### Looking through nitrogen-doped crystals that contain oxygen for a target value of gap between filled and empty levels

Target: a gap between filled and empty levels of 0.22 eV, within 0.03 eV, for one of 12 nitrogen-doped crystals that contain oxygen. Calculations are done one at a time with PBEsol in the unnamed plane-wave code. Listed here: change in volume per atom for every candidate, taken from earlier calculations.

| candidate | crystal structure | defect | change in volume (%) |
|---|---|---|---|
| MnHO2 | P2_1/c | N-doped, cell of 32 atoms | −2.366 |
| TiNiO3 | R-3 | N-doped, cell of 40 atoms | −0.357 |
| InBO3 | R-3c | N-doped, cell of 40 atoms | 0.540 |
| SrRuTeO6 | P312 | N-doped, cell of 27 atoms | 0.727 |
| Zr3GeO8 | Cmmm | N-doped, cell of 24 atoms | 0.966 |
| TiO2 | Pbcn | N-doped, cell of 24 atoms | 0.964 |
| ZrHf3O8 | Pmm2 | N-doped, cell of 24 atoms | 0.647 |
| InGaZnO4 | R3m | N-doped, cell of 28 atoms | 0.475 |
| VAg3O4 | C2/c | N-doped, cell of 32 atoms | −0.797 |
| LiNbO3 | R3c | N-doped, cell of 40 atoms | 0.536 |
| MgV2O6 | Amm2 | N-doped, cell of 36 atoms | 0.060 |
| BaZrO3 | P6_3/mmc | N-doped, cell of 30 atoms | −0.076 |

For nitrogen-doped crystals that contain oxygen, earlier results link a larger change in volume per atom with a larger gap between filled and empty levels in most cases. Candidates are picked with this in mind.

1. The first calculation, for N-doped Zr3GeO8, gives 0.62 eV.
2. The result is above target. Next comes N-doped BaZrO3, whose change in volume per atom is smaller at −0.076 %, and it gives 0.00 eV.
3. The last two results, joined by a straight line, point to a change in volume per atom of about 0.294 %. Taking N-doped InGaZnO4, at 0.475 %, gives 0.00 eV.
4. The result is below target. Next comes N-doped TiO2, whose change in volume per atom is larger at 0.964 %, and it gives 0.71 eV.
5. A straight line through the last two results puts the target at a change in volume per atom of about 0.627 %. Nearest among those left is N-doped ZrHf3O8 (0.647 %), which gives 0.21 eV.

Close enough to 0.22 eV, so this crystal is the answer. Stopped after five runs.